Objective: find the pressure at which the density of Mn3CoSi4 (R3) reaches 6.263 g/cm³ within 0.020 g/cm³. Each run is a CHGNet 0.3.0 calculation in the chgnet package. Runs are available only at the following settings: 0, 2, 4 and 8 GPa.

First run: setting 0 GPa, result 6.234 g/cm³. As pressure raises the density, a value that is too low indicates on which side to continue. The next run uses 4 GPa and yields 6.380 g/cm³. A setting between 0 GPa and 4 GPa is required, so the next run is at 2 GPa. The value obtained is 6.309 g/cm³. Between 0 GPa and 2 GPa, two neighbouring settings, the computed value passes through the target of 6.263 g/cm³. Neither run lies within the tolerance, however. The nearest value, 6.234 g/cm³, belongs to 0 GPa. A linear fit through both results reaches the target at about 0.8 GPa.